My goal was to find, among 8 crystals that contain palladium, one whose transverse speed of sound comes to 2.1 km/s within 0.1 km/s. I ran PET-OMat-S calculations in UPET 0.3.1 for one candidate at a time.

The table below lists the mean nearest-neighbour distance of each candidate, which I took from earlier calculations.

```
candidate,mean nearest-neighbour distance (Å)
PdRuSi2 (Pmn2_1),2.4271
CoNiPd2 (Cmmm),2.6366
Ni3PdSi4 (P2_1/m),2.3115
CoPdSiGe (Pm),2.3618
NiPd2Pt (Pmm2),2.6757
CoNi12PdPt2 (Fmm2),2.4947
HfPdSi2 (Pmc2_1),2.5278
PdIrGe2 (Pmc2_1),2.4959
```

Among crystals that contain palladium, a larger mean nearest-neighbour distance has mostly gone with a lower transverse speed of sound in earlier results. I let that steer which candidate to try.

First up was PdIrGe2, at 2.3 km/s.

That was too high. I tried HfPdSi2 next, with a mean nearest-neighbour distance of 2.5278 Å, which is larger, and found 2.1 km/s.

So this one fits, and I did not need to look further.